At what biaxial strain in the (001) plane would the minimum direct gap of ZnTe (zinc blende) reach 1.063 eV, within 0.010 eV? Calculations with PBE+D3(BJ) in VASP were used to find out. The atomic positions and cells came from an earlier relaxation with PBEsol. Only a fixed set of settings was available for the simulations: 0, +1, +2 and +3 %.

The initial run was made at +2 % and gave 1.154 eV. The first value was too high. Without knowing which way to move, we ran a second calculation at 0 %, which gave 1.339 eV. The last two runs, joined by a straight line, pointed to roughly +3.0 %. At +3 %, the closest setting on offer, the result was 1.068 eV. That settled it. The result lay within the tolerance, and three runs had been enough.